## Picking one of the crystals of three elements by its maximum zone-centre phonon frequency without LO shift

I was looking for one among 15 crystals of three elements with a maximum zone-centre phonon frequency without LO shift of 671 cm⁻¹, to within 30 cm⁻¹. Each candidate was calculated in turn in SevenNet using SevenNet-l3i5+D3(BJ). The mean atomic mass of each candidate was already known and is listed below.

```
candidate  structure  mean atomic mass (u)
GaInTe2          R3m                109.94
HfGeO4          Cmmm                 52.52
Ga2SeS           R3m                 62.62
Si3CO8            C2                 18.69
ZrHf3O8         C222                 62.89
SnSiO3            Cm                 38.96
Ga4Se3S         P3m1                 68.48
CaMg4O5         Immm                 21.73
Zn3In2Te6       P3m1                108.31
ScInN2        P4/mmm                 46.95
GePbO4          Cmmm                 57.30
LaLuO3          R-3c                 72.38
Al4As3P         P3m1                 45.46
InAlSb2          R3m                 96.33
Si5PbC6         P3m1                 34.97
```

In earlier results for crystals of three elements, the maximum zone-centre phonon frequency without LO shift was mostly lower when the mean atomic mass was higher, which I used to pick the next candidate.

The first candidate was HfGeO4, and its maximum zone-centre phonon frequency without LO shift came out as 776 cm⁻¹.

The result was above the target, so the next candidate needed a higher mean atomic mass. I chose ZrHf3O8 (62.89 u), which gave 797 cm⁻¹.

The step to ZrHf3O8 led away from the target, against expectation, so the mean atomic mass did not tell the whole story. The search continued. Since the value was too high, I went for LaLuO3, with a higher mean atomic mass of 72.38 u. It came out at 659 cm⁻¹.

The result was within the tolerance, so the search among the crystals ended here after three runs.